Data on crystals of two elements: selection by density

Sought: a crystal among 11 crystals of two elements whose density is 9.85 g/cm³, within 0.30 g/cm³. The density is obtained with PBEsol in VASP, for one candidate at a time. Known values of the mean atomic mass for the candidates are given in the following table.

```
candidate           mean atomic mass (u)
V3As (Pm-3n)                       56.94
SnS (P4_2/mmc)                     75.38
ZnAl (Cmmm)                        46.18
PbBi (P4/mmm)                     208.09
Pd3Ir2 (Immm)                     140.74
Mn2Sb (P4/nmm)                     77.21
Ag3Sb (Pmmn)                      111.34
Ni2As (P-62m)                      64.10
TaAg3 (P4/mmm)                    126.14
YMg2 (cubic Laves)                 45.84
AlAs (P6_3/mmc)                    50.95
```

For crystals of two elements, earlier results indicate that the mean atomic mass and the density mostly rise together. Candidates were therefore chosen on this basis. The calculation for the first candidate, V3As, yields 7.40 g/cm³. A crystal with a higher mean atomic mass is required, as the last value is too low. Mn2Sb, whose mean atomic mass is 77.21 u, yields 8.28 g/cm³. A straight line through the last two results puts the target at a mean atomic mass of about 113.37 u. Of the remaining candidates, Ag3Sb comes closest (111.34 u), and it gives 9.93 g/cm³. The target 9.85 g/cm³ is thereby met, so this crystal was taken as the one looked for.